Using PBE in VASP, we searched for the thickness of a film with (11-20) faces at which the minimum direct gap of AlH3 (R-3c) came to 2.446 eV, within 0.040 eV. For the geometry, structures that had previously been relaxed with PBEsol were used. We were able to run the calculations at 4.4, 6.6, 8.8 and 11 Å and at no other settings.

The first run, at 4.4 Å, gave 3.210 eV. Since the first run had been at the end of the available settings and its value was too high, the remaining candidates all lay on one side. Running 6.6 Å next gave 2.817 eV. The last step had gone in the right direction but not far enough, so the next run was at 11 Å, further on. This gave 2.474 eV. This result was close enough to the target of 2.446 eV, and the search was stopped after three runs.

All the runs described above are listed in the table below, in the order in which they were carried out.

```
thickness (Å)  minimum direct gap (eV)
4.4                              3.210
6.6                              2.817
11                               2.474
```